**Finding the strain along the line at right angles to a shortest lattice vector under uniaxial stress at which MgZnPI (single layer) reaches the wanted minimum direct gap**

We look for the strain along the line at right angles to a shortest lattice vector under uniaxial stress at which MgZnPI (single layer) has a minimum direct gap of 1.952 eV, within 0.010 eV. All runs use HSE06@PBE in GPAW. The crystal structures were relaxed beforehand with LDA. Only the settings 0, +1, +2 and +3 % are available for runs.

Run 1 at 0 % gives 1.980 eV. Result of the first run: too high, at the end of the range of settings. The search therefore continues on the one remaining side, with +2 %, which gives 1.876 eV.

By a straight line through the last two points, the target lies near +0.5 %. At +1 %, the closest available, the result is 1.928 eV. No setting meets the target. 0 % and +1 % are neighbours and bracket 1.952 eV, yet both miss the tolerance. Closest: +1 %, at 1.928 eV. Linear interpolation places the target near +0.5 %.